**Working out the biaxial strain in the (0001) plane needed for a given in-plane stress in SiGe2Sn (R3m)**

What we set out to find was the biaxial strain in the (0001) plane that brought the in-plane stress of SiGe2Sn (R3m) to 1.68 GPa within 0.30 GPa, using SevenNet-l3i5 calculations in SevenNet 0.13.0. Only the settings -3, -1.5, +1.5 and +3 % are admissible for the calculations.

We started at -1.5 % and got -1.77 GPa.

Since more stretching needs more tensile stress, and our value was too low, we went to +1.5 % next. It came out at 1.57 GPa. This result was close enough to the target of 1.68 GPa, and the search ended after two runs.